This search determined the biaxial strain in the (0001) plane at which the volume per atom of InCuO2 (P6_3/mmc) equalled 14.2 Å³ within 0.1 Å³, using MACE-MPA-0 in MACE. The available settings were limited to -3.6, -2.4, -1.2 and 0 %, and no runs were made at other values.

The first run, at 0 %, gave 14.4 Å³. The value so far was too high. Since stretching a crystal usually gives it more volume, the next run used -1.2 %, which gave 14.2 Å³. The target of 14.2 Å³ was thereby met within the tolerance, and the search ended after two runs.